Question: what pressure gives RbPbI2Br (P4/mmm) a mean nearest-neighbour distance of 3.284 Å, within 0.007 Å? The runs below use PET-OMat-S as implemented in UPET. Runs are available at 0, 1, 2 and 3 GPa and at no other settings.

Starting at 0 GPa, I get 3.343 Å. Result so far: too high. It is known that pressure usually brings the atoms closer together, which points to 2 GPa. That run gives 3.237 Å. A straight line through the last two runs reaches the target at about 1.1 GPa. The nearest available setting is 1 GPa, which gives 3.284 Å. It matches the target of 3.284 Å within the tolerance. Search complete.